The aim here is to find the biaxial strain in the (0001) plane at which W4Se5S3 (P3m1) attains a mean nearest-neighbour distance of 2.4845 Å, to within 0.0010 Å. The mean nearest-neighbour distance is computed with GFN1-xTB in tblite. No settings other than -2, -1, 0, +1 and +2 % were considered in the runs.

Starting at -2 %, the result is 2.4581 Å.

The current value is too low, and the physics offers a clear guide here: stretching a crystal usually moves its atoms apart. Following this, the search turns to -1 %, where the value is 2.4639 Å.

A linear estimate from the last two results places the target near +2.6 %. We therefore run at +2 %, the closest available setting, and obtain 2.4838 Å.

With the result now inside the tolerance, the search ends. It required three runs in all.